A mean nearest-neighbour distance of 2.14 Å, with a tolerance of 0.02 Å, is to be found among 11 crystals of space group I4mm. Each candidate is calculated separately with LDA in SIESTA. For each candidate, the mean atomic mass is already available:

| candidate | mean atomic mass (u) |
|---|---|
| MgGe2SnO4 | 44 |
| TaNbSe5 | 96 |
| TaNbO5 | 51 |
| ZnSn7O8 | 64 |
| CdSnO2 | 66 |
| BaNi2AsP | 72 |
| BaSrMoO4 | 55 |
| K4Mg4Sb3As | 58 |
| TaNbS5 | 62 |
| CuSn7O8 | 64 |
| W3MoO12 | 52 |

Earlier results for crystals of space group I4mm indicate that those with a higher mean atomic mass mostly have a larger mean nearest-neighbour distance, and the choice was guided by this. For ZnSn7O8, taken as the first candidate, 2.18 Å is obtained. To bring the result down, TaNbS5 was tried, having a lower mean atomic mass of 62 u. It gives 2.29 Å. The result for TaNbS5 moved away from the target, against the rule of thumb, so mean atomic mass is evidently not all that matters. The search is continued. To bring the result down, BaSrMoO4 was tried, having a lower mean atomic mass of 55 u. It gives 2.15 Å. The search therefore stops here, since this is the crystal that was sought.